The question was which of these 11 crystals of three elements reaches a minimum direct gap of 3.4 eV, give or take 0.1 eV. I worked through them one by one with AM05 in VASP. All structures had been relaxed with PBEsol first, and I used them as they were.

For guidance I used the known mean atomic mass of each candidate, given in this table.

| candidate | structure | mean atomic mass (u) |
|---|---|---|
| YAlO3 | R-3c | 32.78 |
| YAlO3 | P6_3/mmc | 32.78 |
| TaBiO4 | P-4m2 | 75.65 |
| MgSnO3 | I4/mcm | 38.20 |
| Cd2SeS | R3m | 83.96 |
| Pb4TeS3 | Cm | 131.57 |
| MgZnO2 | R-3m | 30.42 |
| PbClF | P4/nmm | 87.22 |
| BaPb2S3 | P-3m1 | 107.98 |
| ZnN2O6 | Pa-3 | 21.04 |
| TaVO5 | Pm | 44.56 |

Earlier results for crystals of three elements show that those with a higher mean atomic mass mostly have a smaller minimum direct gap, so I used that to guide my choice. The first crystal I calculated was MgZnO2, which gave 3.0 eV. Too low. Next I took ZnN2O6, whose mean atomic mass is lower (21.04 u), and got 3.5 eV. So this one fits, and I did not need to look further.